Which thickness of a film with (110) faces brings the mean nearest-neighbour distance of YIr (CsCl type) to 2.908 Å, give or take 0.004 Å? The calculations below, done with SevenNet-0 in SevenNet, settle it. Runs were only possible at 4.8, 9.6, 14.3 and 19.1 Å, so the answer is limited to those points.

At 14.3 Å, the first calculation comes out at 2.924 Å. To see which way to go from a value that is too high, a second run at 4.8 Å is needed. It gives 2.854 Å.

Between 4.8 Å and 14.3 Å the target is crossed, so 9.6 Å comes next. That gives 2.907 Å. With that, the target is met within tolerance and no further runs are needed.